Among 13 crystals that contain magnesium, one with a band gap of 3.9 eV, within 0.2 eV, is sought. Calculations with LAK in VASP 6.6.1 are run one candidate at a time. The mean nearest-neighbour distance of every candidate is known from earlier calculations. We list them below.

| candidate | mean nearest-neighbour distance (Å) |
|---|---|
| MgZn2SeS2 (P3m1) | 2.41 |
| MgZnSe2 (R3m) | 2.51 |
| MgPb2TeO6 (Fm-3m) | 2.13 |
| Mg3ZnO4 (Cmmm) | 2.10 |
| Mg3Te2Se (Imm2) | 2.67 |
| BaMg2Pb (P4/mmm) | 3.38 |
| Mg5Au (R32) | 3.02 |
| MgAu (CsCl type) | 2.87 |
| Mg2CdPb (F-43m) | 3.23 |
| MgHgS2 (R3m) | 2.49 |
| BaMgC2O6 (R-3m) | 1.53 |
| Na2MgC2O6 (R-3) | 1.55 |
| MgCdS2 (R-3m) | 2.67 |

Among crystals that contain magnesium, a larger mean nearest-neighbour distance mostly goes with a smaller band gap. This follows from earlier results and guides the search.

The first candidate is MgPb2TeO6. Its band gap comes out at 3.5 eV. This is under the target. Next is Na2MgC2O6, with a smaller mean nearest-neighbour distance of 1.55 Å. The result is 5.3 eV. A straight line through the last two results puts the target at a mean nearest-neighbour distance of about 2.00 Å. Of the candidates left, Mg3ZnO4 (Cmmm) comes nearest, with 2.10 Å. It gives 4.4 eV. The search ends without a match. From the results so far and the search rule, the wanted crystal should have a mean nearest-neighbour distance between 2.10 Å and 2.13 Å. No untried candidate lies in that range. The closest result was that of MgPb2TeO6, at 3.5 eV.